The task is to find, among 8 crystals with the Heusler structure that contain silicon, a crystal with a mean nearest-neighbour distance of 2.387 Å, to within 0.003 Å, calculating one candidate at a time with LDA in VASP 6.6.1.

For every candidate the mean atomic mass is already known, and here it is:

| candidate | mean atomic mass (u) |
|---|---|
| AlFe2Si | 41.7 |
| LiIr2Si | 104.9 |
| FeCo2Si | 50.4 |
| CrCo2Si | 49.5 |
| LiCo2Si | 38.2 |
| MnCo2Si | 50.2 |
| Co2RuSi | 61.8 |
| VCo2Si | 49.2 |

Among earlier results for crystals with the Heusler structure that contain silicon, those with a higher mean atomic mass mostly have a larger mean nearest-neighbour distance, so that is what guides the choice here. First up is VCo2Si, which gives 2.403 Å. We're above the target, so we pick AlFe2Si, whose mean atomic mass of 41.7 u is lower. That gives 2.388 Å. That matches the target of 2.387 Å, so this is the crystal the search was after.